The goal here is to find, among 11 films that contain iron, one with a density of states near the Fermi level of 1.14 states/eV per atom, within 0.02 states/eV per atom. Candidates were calculated one after another with PBEsol in the unnamed code. For reference, here is the mean nearest-neighbour distance of every candidate, taken from previous calculations.

| candidate | crystal structure | film | mean nearest-neighbour distance (Å) |
|---|---|---|---|
| FeNi3(111) | Cu3Au type | 4.0 Å | 2.386 |
| Fe2Co3Ni(110) | Pmm2 | 4.0 Å | 2.364 |
| Fe3Pt(111) | – | 8 Å, Pt at the surface | 2.568 |
| Fe3Co5Ni5Ru2(010) | – | 9 Å, Ru at the surface | 2.430 |
| Fe5Co4Ni(110) | P4/mmm | 4.0 Å | 2.336 |
| FeNi(001) | – | 9 Å, Fe at the surface | 2.424 |
| MnFeNiPt(11-20) | R3m | 5.3 Å | 2.434 |
| Fe5Os2Si7(110) | – | 14 Å, Os at the surface | 2.351 |
| AlGaFe3(10-11) | R-3m | 16.7 Å | 2.422 |
| FeCo2Ru(001) | – | 8 Å, Ru at the surface | 2.386 |
| FeCo2Ni2(100) | C2/m | 14.2 Å | 2.411 |

For films that contain iron, previous calculations suggest a simple rule: where the mean nearest-neighbour distance is larger, the density of states near the Fermi level is mostly higher. The next candidate is picked accordingly.

Starting with FeCo2Ru(001), the calculated density of states near the Fermi level is 1.08 states/eV per atom. Too low, so we looked for a larger mean nearest-neighbour distance. The choice is FeCo2Ni2(100), whose mean nearest-neighbour distance is 2.411 Å, and the result is 1.14 states/eV per atom. This crystal meets the target of 1.14 states/eV per atom and is the one we wanted. The search took two runs.